I want to find the biaxial strain in the plane normal to [111] at which MgO (rock salt) has a pressure of -3.21 GPa, to within 0.40 GPa. The runs use PBEsol in the unnamed code. The calculations can be set up at -2.5, -2.08, -1.67, -1.25, -0.83, -0.42, +0.42, +0.83, +1.25, +1.67, +2.08 and +2.5 %, and at no other settings.

At +0.42 % the result is -1.07 GPa.

So far the result is too high. It is known that stretching a crystal lowers the pressure in it. That points to +1.67 % as the next setting, and it gives -4.04 GPa.

A straight line through the last two runs reaches the target at about +1.32 %. The nearest available setting is +1.25 %, which gives -3.08 GPa.

The target of -3.21 GPa is now met within the tolerance, so the search ends after three runs.